**NiSi (Pnma): bulk modulus as controlled by share of Ni replaced by Pt**

The question addressed here is what share of Ni replaced by Pt gives NiSi (Pnma) a bulk modulus of 167.5 GPa, to within 0.6 GPa. Each step is a calculation with PET-OMat-S, carried out in UPET 0.3.1. The available settings are limited to 0, 25, 50, 75 and 100 %.

The search begins at 75 %, which yields 170.2 GPa. Being too high, the first result leaves the direction open. A second run at 50 % returns 169.4 GPa. Still short of the target, though heading the right way. Continuing to 25 % gives 167.3 GPa. That lies close enough to 167.5 GPa, and the search stops after three runs.